The question was which of 13 crystals of three elements comes to a density of 5.1 g/cm³, within 0.2 g/cm³. I calculated the density one candidate at a time with PBEsol in GPAW. I started from the known mean atomic mass of each candidate, listed in the table below.

```
candidate         structure  mean atomic mass (u)
Li2AgBi             Heusler                 82.68
KHS                  Pmc2_1                 24.06
Al4CuIr                Pmmn                 60.62
TiAl2W               I4/mmm                 71.42
CaZn2N2                P2/m                 39.77
Fe3Cu3Se4                Cm                 67.41
LiGa2Ru             Heusler                 61.86
SrSnO3     cubic perovskite                 50.87
NbW2Si6                Fmmm                 69.90
LaGeB12              P4/mmm                 24.38
LaSnB12              P4/mmm                 27.67
K3SiF7               P4/mbm                 25.31
Ga3InTe4              I-42m                104.30
```

The choice was guided by earlier results for crystals of three elements, where those with a higher mean atomic mass mostly also have a higher density. To begin with I took KHS, which gave 1.3 g/cm³. This was too low, which called for a higher mean atomic mass. I chose NbW2Si6 at 69.90 u, and the result was 8.4 g/cm³. On a straight line through the previous two points the target falls at a mean atomic mass of about 48.59 u. Taking the nearest candidate left, SrSnO3 (50.87 u), gave 6.3 g/cm³. A straight line through the last two results puts the target at a mean atomic mass of about 40.00 u. Of the crystals left, CaZn2N2 comes nearest, at 39.77 u, and it gave 5.0 g/cm³. That makes this crystal the one being looked for, and the search stops here.